At which share of Ca replaced by Mg does the Debye temperature of CaS (rock salt) come to 502.16 K, to within 6.00 K? This is answered here by PBEsol calculations using Quantum ESPRESSO. No settings other than 0, 25, 50, 75 and 100 % are available for runs.

Starting at 75 %, the calculation yields 533.18 K. Too high a value is obtained, and with one run alone the direction cannot be judged. A second run at 100 % gives 574.09 K. A linear estimate from the last two results places the target near 56 %. The closest setting available is 50 %, which yields 503.00 K. The result agrees with the target, 502.16 K, to within the tolerance. The search is therefore stopped.